## Finding a crystal with a set maximum zone-centre phonon frequency without LO shift among crystals that contain nitrogen

Target: a maximum zone-centre phonon frequency without LO shift of 920.4 cm⁻¹, with a tolerance of 30.0 cm⁻¹. Candidates: 10 crystals that contain nitrogen. Each is calculated in turn with PET-MAD-S 1.6 in UPET.

From earlier calculations, the mean nearest-neighbour distance of each candidate is already known:

| candidate | mean nearest-neighbour distance (Å) |
|---|---|
| Al6GaInN8 (Pm) | 1.904 |
| Sn2INF4 (Pmmm) | 2.198 |
| Hf3C2N (C2/m) | 2.286 |
| AlB2PN2 (Imm2) | 1.598 |
| YAl4BN6 (P3m1) | 1.839 |
| TiNb4C2N3 (R-3m) | 2.185 |
| AlGaInN3 (I4mm) | 1.998 |
| Sc3Al2N5 (C2/m) | 2.068 |
| LiZnN (half-Heusler) | 2.109 |
| Al3B3PN5 (Cm) | 1.632 |

Earlier results for crystals that contain nitrogen point to a trend. A larger mean nearest-neighbour distance mostly comes with a lower maximum zone-centre phonon frequency without LO shift, so we pick candidates accordingly.

We start with YAl4BN6. Its maximum zone-centre phonon frequency without LO shift comes out as 1137.0 cm⁻¹. That result is too high, so a crystal with a larger mean nearest-neighbour distance comes next: AlGaInN3, whose mean nearest-neighbour distance is 1.998 Å. It gives 698.3 cm⁻¹. A linear estimate based on the last two results gives a mean nearest-neighbour distance of about 1.918 Å. The closest remaining candidate, Al6GaInN8 with 1.904 Å, gives 833.4 cm⁻¹. The search comes up empty this time. Every result so far, together with the rule we followed, points to a mean nearest-neighbour distance between 1.839 Å and 1.904 Å for the wanted crystal. Yet no untried candidate has a value in that window. Al6GaInN8 came closest, with 833.4 cm⁻¹.